Among 12 films with (010) faces, we seek a crystal whose electron affinity equals 3.83 eV to within 0.07 eV. Candidates are calculated one after the other with PBE+D3, using SIESTA. All calculations use structures relaxed beforehand with PBEsol.

Values of the band gap are available for every candidate from prior calculations. They are given in the table.

| candidate | crystal structure | film | band gap (eV) |
|---|---|---|---|
| SiO2(010) | Cc | 13.1 Å | 1.517 |
| MgGeN2(010) | Pna2_1 | 10.0 Å | 2.228 |
| AlIn2SbAs2(010) | Imm2 | 8.6 Å | 0.765 |
| Mg4CdO5(010) | Immm | 6.5 Å | 2.309 |
| SbPO4(010) | P2_1/m | 18.2 Å | 3.563 |
| Al2GaInSb4(010) | Cm | 8.8 Å | 0.747 |
| Al2Ga3As5(010) | Cm | 8.1 Å | 1.096 |
| Ga5InP6(010) | Cm | 17.5 Å | 1.030 |
| Ga2InSb2P(010) | Imm2 | 4.3 Å | 0.317 |
| Li2ZnGeO4(010) | C2/m | 4.4 Å | 1.625 |
| Rb2S(010) | Pnma | 10.1 Å | 1.947 |
| Na2Ag3Cl5(010) | C2/m | 5.9 Å | 2.158 |

The selection relies on a trend found earlier for films with (010) faces: a larger band gap mostly accompanies a smaller electron affinity.

The first candidate is Rb2S(010), whose electron affinity comes out as 0.36 eV. Since the value is too low, the search moves to a smaller band gap and takes Ga2InSb2P(010) (0.317 eV), which yields 4.03 eV. A straight line through the last two results places the target at a band gap of about 0.406 eV. Of the remaining candidates, Al2GaInSb4(010) comes nearest (0.747 eV), and it gives 3.82 eV. The result for Al2GaInSb4(010), 3.82 eV, meets the target of 3.83 eV. The search ends after three runs.